A search among crystals that contain ruthenium for a given maximum zone-centre phonon frequency without LO shift

The study searches 13 crystals that contain ruthenium for one with a maximum zone-centre phonon frequency without LO shift of 214.20 cm⁻¹, within 8.00 cm⁻¹. We compute the maximum zone-centre phonon frequency without LO shift for one candidate after another, using MACE-MPA-0 in MACE. Previous calculations supply the bulk modulus for each candidate, listed here.

```json
[
  {"candidate": "Al2CuRu", "structure": "P4mm", "bulk modulus (GPa)": 152.17},
  {"candidate": "Ti7Al4Ru3", "structure": "P4mm", "bulk modulus (GPa)": 131.42},
  {"candidate": "PtRu5", "structure": "P-3m1", "bulk modulus (GPa)": 305.20},
  {"candidate": "NiRu2SiGe2", "structure": "P3m1", "bulk modulus (GPa)": 201.47},
  {"candidate": "NiPdRu2Si2", "structure": "P-6m2", "bulk modulus (GPa)": 255.56},
  {"candidate": "Ir6Ru", "structure": "C2/m", "bulk modulus (GPa)": 430.45},
  {"candidate": "PtRu3", "structure": "Cu3Au type", "bulk modulus (GPa)": 322.08},
  {"candidate": "IrRu7", "structure": "P-6m2", "bulk modulus (GPa)": 363.47},
  {"candidate": "TiTaRu4", "structure": "F-43m", "bulk modulus (GPa)": 252.17},
  {"candidate": "TiCoPtRu", "structure": "Pmmm", "bulk modulus (GPa)": 221.27},
  {"candidate": "Co5Ru3Si8", "structure": "Cm", "bulk modulus (GPa)": 180.56},
  {"candidate": "Ti2CuRu", "structure": "P4/mmm", "bulk modulus (GPa)": 143.72},
  {"candidate": "Al3NiCuRu3", "structure": "Amm2", "bulk modulus (GPa)": 180.53}
]
```

Earlier results for crystals that contain ruthenium show that those with a higher bulk modulus mostly have a lower maximum zone-centre phonon frequency without LO shift. This guides the choice of candidates. The first candidate is NiPdRu2Si2, and its maximum zone-centre phonon frequency without LO shift comes out as 383.91 cm⁻¹. The result exceeds the target. We therefore pick Ir6Ru, whose bulk modulus is higher at 430.45 GPa, and obtain 181.56 cm⁻¹. The result falls short of the target. We therefore pick IrRu7, whose bulk modulus is lower at 363.47 GPa, and obtain 216.23 cm⁻¹. With this result the search finds its crystal and stops after three runs.